### Worked solution: a target transverse speed of sound among crystals with the half-Heusler structure

I want to find, among 11 crystals with the half-Heusler structure, one with a transverse speed of sound of 3.0 km/s within 0.1 km/s. Each candidate is calculated separately with PET-OMAD-S in UPET. Known in advance is the mean atomic mass of each candidate, as follows.

<table>
<tr><th>candidate</th><th>mean atomic mass (u)</th></tr>
<tr><td>CaAuBi</td><td>148.7</td></tr>
<tr><td>TiPdGe</td><td>75.6</td></tr>
<tr><td>ScNiSb</td><td>75.1</td></tr>
<tr><td>LiZnP</td><td>34.4</td></tr>
<tr><td>ScNiBi</td><td>104.2</td></tr>
<tr><td>TiAlAu</td><td>90.6</td></tr>
<tr><td>CaAuAs</td><td>104.0</td></tr>
<tr><td>CaMgGe</td><td>45.7</td></tr>
<tr><td>YZnPb</td><td>120.5</td></tr>
<tr><td>NaSrSb</td><td>77.5</td></tr>
<tr><td>CaAuSb</td><td>119.6</td></tr>
</table>

In earlier results for crystals with the half-Heusler structure, the transverse speed of sound is mostly lower when the mean atomic mass is higher. This tells me which candidate to try.

The first candidate is ScNiBi. Its transverse speed of sound is 2.5 km/s.

Too low. I move to a lower mean atomic mass and choose NaSrSb (77.5 u), which gives 1.7 km/s.

The result for NaSrSb moved away from the target, against the rule of thumb. So the mean atomic mass is not all that counts, and I continue the search. To bring the value up I need a lower mean atomic mass, so I calculate LiZnP (34.4 u) and find 3.8 km/s.

I draw a straight line through the last two results. It meets the target at a mean atomic mass near 50.8 u, so I take CaMgGe, with 45.7 u, and get 3.0 km/s.

This is the crystal I was looking for, found after four runs.